Among 12 crystals of space group P2_1/c, one with a minimum direct gap of 3.14 eV, within 0.20 eV, is sought. Calculations use r2SCAN in the unnamed code, one candidate per run. The mean nearest-neighbour distance of each candidate is known from earlier calculations and is listed below.

```
candidate  mean nearest-neighbour distance (Å)
MgSc2GeO6                                 1.94
HgP4                                      2.24
LiBiO3                                    2.01
CuP2                                      2.21
V2O5                                      1.67
LiAgF4                                    1.91
GeO2                                      1.74
NaSb                                      3.05
RhP2                                      2.25
ZnP4                                      2.23
CdP4                                      2.28
HfO2                                      2.07
```

Earlier results for crystals of space group P2_1/c mostly pair a larger mean nearest-neighbour distance with a smaller minimum direct gap. The next candidate is chosen on that basis. The search starts with CuP2: minimum direct gap is 1.02 eV. The result is below target. Next is GeO2, with a smaller mean nearest-neighbour distance of 1.74 Å, giving 3.94 eV. From a straight line through the last two points, the target lies at a mean nearest-neighbour distance of roughly 1.87 Å. LiAgF4, with 1.91 Å, comes closest and gives 2.03 eV. Search closed without a match after three runs. The results so far and the search rule indicate that the wanted crystal should have a mean nearest-neighbour distance between 1.74 Å and 1.91 Å. None of the untried candidates falls in that interval. Closest result: GeO2, at 3.94 eV.